# Mg3MnO4 (Pm-3m): adjusting the biaxial strain in the (001) plane to match a given in-plane stress

We want the biaxial strain in the (001) plane that brings the in-plane stress of Mg3MnO4 (Pm-3m) to 2.60 GPa, with a tolerance of 0.60 GPa. To find it, we run calculations with rigid-ion Morse in LAMMPS 22 Jul 2025 at several settings. The available settings are limited to -2, -1, +1 and +2 %.

At +2 %, the first calculation gives 5.30 GPa.
The value so far is too high. Since more stretching needs more tensile stress, the next setting should be −1 %. It gives −3.28 GPa.
The last two runs define a straight line that meets the target at around +1.1 %. At +1 %, the closest setting, we get 2.84 GPa.
We are within the tolerance now, and the search stops.

All of the runs so far are collected in the following table, listed in the order they were made.

```
strain (%)  in-plane stress (GPa)
2                            5.30
−1                          −3.28
1                            2.84
```